The maximum zone-centre phonon frequency without LO shift of SrTiO3 (cubic perovskite) should come to 561.66 cm⁻¹, within 6.00 cm⁻¹. I searched for the pressure that does this, using PBEsol in VASP. The calculations can only be done at 0, 5, 10 and 20 GPa, so those are the values to pick from.

First I tried 10 GPa. The result was 593.24 cm⁻¹. That was above the target, and one run can't show the direction. A second run at 20 GPa gave 649.96 cm⁻¹. A straight line through the last two runs reaches the target at about 4.4 GPa. The nearest available setting is 5 GPa. It gave 563.51 cm⁻¹. This lies within the tolerance of the target. The search took three runs.